## A target minimum direct gap among crystals with the half-Heusler structure that contain germanium

Target: a minimum direct gap of 0.850 eV, within 0.030 eV, among 9 crystals with the half-Heusler structure that contain germanium. Each candidate is calculated in turn using HSE06 in VASP 6.6.1. Structures come from an earlier relaxation with PBEsol.

The candidates are listed below with their mean atomic mass, which is already known.

| candidate | mean atomic mass (u) |
|---|---|
| TiNiGe | 60 |
| HfPtGe | 149 |
| ZrPtGe | 120 |
| TiPtGe | 105 |
| ZrPdGe | 90 |
| NaAlGe | 41 |
| HfPdGe | 119 |
| TiPdGe | 76 |
| HfNiGe | 103 |

The choice is guided by earlier results for crystals with the half-Heusler structure that contain germanium: where the mean atomic mass is higher, the minimum direct gap is mostly larger too. Candidate one is TiPtGe: 2.608 eV. As the value is above the target, NaAlGe is chosen next for its lower mean atomic mass of 41 u. It yields 0.869 eV. This crystal is the one sought, and the search ends.